Which of 14 crystals that contain bromine has a density of 4.49 g/cm³, within 0.10 g/cm³? The density is calculated for one candidate at a time. The calculations use PET-OMAD-S in UPET 0.3.1. The table below shows the known mean atomic mass of each candidate.

| candidate | mean atomic mass (u) |
|---|---|
| Ag5AsBr2 (R-3m) | 97 |
| Sr4H4BrCl3 (I4mm) | 45 |
| Mg2AsBr (R-3m) | 51 |
| Cs2Au2Br3Cl3 (Fmm2) | 101 |
| Li4IBr3 (Pm-3m) | 49 |
| CaBr2 (Pnnm) | 67 |
| Ba5Br8Cl2 (P4/n) | 93 |
| Mg2PBr (R3m) | 40 |
| CsK3Br4 (Pm-3m) | 71 |
| Rb4BrCl3 (Pm-3m) | 66 |
| Li4BrCl3 (Cmmm) | 27 |
| Na4Sb3Br3 (Cm) | 70 |
| Ca4SiIBr3 (P-43m) | 62 |
| Cs2InAuBr6 (P4/mmm) | 106 |

Earlier results for crystals that contain bromine show a trend. Those with a higher mean atomic mass mostly have a higher density. This guides the choice.

First comes Ca4SiIBr3. Its result is 2.79 g/cm³.

The value falls short. So the search moves to a higher mean atomic mass. Next is Ba5Br8Cl2, with 93 u. It yields 4.54 g/cm³.

The value lies within the tolerance. The crystal we wanted has been found.